Target: minimum direct gap of 1.6 eV, tolerance 0.2 eV, among 13 crystals of two elements. Minimum direct gap is computed per candidate, using LDA in GPAW 26.7.0. Structures were relaxed beforehand with r2SCAN+D3(BJ).

Available beforehand: mean atomic mass for every candidate.

```
candidate          mean atomic mass (u)
TeI (Aea2)                       127.25
SbF5 (P6_3/mmc)                   36.12
HfSe2 (CdI2 type)                112.14
MoS2 (P6_3/mmc)                   53.36
PtS2 (P6_3mc)                     86.40
SnF4 (C2/c)                       38.94
SnSe2 (CdI2 type)                 92.22
NbBr4 (C2/m)                      82.50
CI4 (C2/c)                       103.92
BeS (wurtzite)                    20.54
BeCl2 (CdI2 type)                 26.64
SnS2 (Fd-3m)                      60.94
AlCl3 (C2/m)                      33.33
```

Among crystals of two elements, earlier results link a higher mean atomic mass to a smaller minimum direct gap in most cases. The search uses this to pick the next candidate.

Starting with PtS2, the minimum direct gap comes out as 0.9 eV. The result is below target, so NbBr4, with a lower mean atomic mass of 82.50 u, is next. It gives 0.8 eV. Against expectation, NbBr4 lands further from the target. So mean atomic mass is not the only factor. Result too low. Next candidate SnS2, mean atomic mass 60.94 u, lower than before. Result 1.1 eV. Line through the last two results: mean atomic mass ≈ 25.01 u. Nearest candidate left is BeCl2 at 26.64 u. It gives 6.5 eV. From a linear estimate, the target lies at a mean atomic mass of about 57.76 u. MoS2 has 53.36 u and yields 1.6 eV. This crystal is the one the search was looking for.